### Matching a target mean nearest-neighbour distance within crystals that contain zinc

Task: among 16 crystals that contain zinc, find one with a mean nearest-neighbour distance of 1.924 Å, within 0.040 Å. Method: SevenNet-l3i5. Program: SevenNet. One candidate per run. Each candidate's mean atomic mass is already available:

| candidate | structure | mean atomic mass (u) |
|---|---|---|
| Ca2Hf4ZnSnO12 | Immm | 58.51 |
| ZnAlCu12Bi2 | P-6m2 | 79.55 |
| Ba2ZnWO6 | Fm-3m | 61.99 |
| Zn5Se2S3 | R3m | 58.10 |
| NaZnP2HO7 | P-1 | 21.94 |
| ZnAg3 | Cu3Au type | 97.25 |
| ZnSiN2 | Pna2_1 | 30.37 |
| Zn4HgTeSe4 | Imm2 | 90.56 |
| Zn2Cd2TeS3 | Pmmm | 72.42 |
| ZnCu2GeTe3Se | P1 | 90.86 |
| MgZn3S4 | P3m1 | 43.59 |
| ZnCdSn2O6 | R3 | 51.12 |
| ZnCdSnO4 | Imma | 51.50 |
| Zn2Hg2TeSe2S | R3m | 106.19 |
| YZn | CsCl type | 77.14 |
| MnZn3 | Cu3Au type | 62.77 |

The choice uses a trend seen before in crystals that contain zinc. Crystals of this kind with a higher mean atomic mass mostly have a larger mean nearest-neighbour distance.

The search starts with Zn5Se2S3. Result: 2.389 Å. The result is too high. Next is a crystal with a lower mean atomic mass: ZnSiN2, with 30.37 u. It gives 1.829 Å. A straight line through the last two results puts the target at a mean atomic mass of about 35.07 u. Closest among those left is MgZn3S4 (43.59 u), which gives 2.369 Å. Search ended. Based on the results so far and the search rule, the wanted crystal should have a mean atomic mass between 30.37 u and 43.59 u. No untried candidate lies in this range. The closest result was that of ZnSiN2, with 1.829 Å.